# Adjusting the lattice parameter a of TaC (rock salt) by varying the pressure

We wish to determine the pressure that brings the lattice parameter a of TaC (rock salt) to 4.403 Å, to within 0.003 Å. The calculations are made in the unnamed plane-wave code with r2SCAN. In the present case, a calculation can be run at 0, 5, 10 and 15 GPa only.

To begin with, we try 0 GPa, and the result is 4.462 Å.

The value so far is too high. We know that pressure usually shortens the lattice parameters, so the next setting to try is 10 GPa. It gives 4.421 Å.

The last two runs define a straight line, which crosses the target at approximately 14.4 GPa. At the nearest available setting, 15 GPa, we obtain 4.402 Å.

With this result the target is met within the tolerance. In total the search required three runs.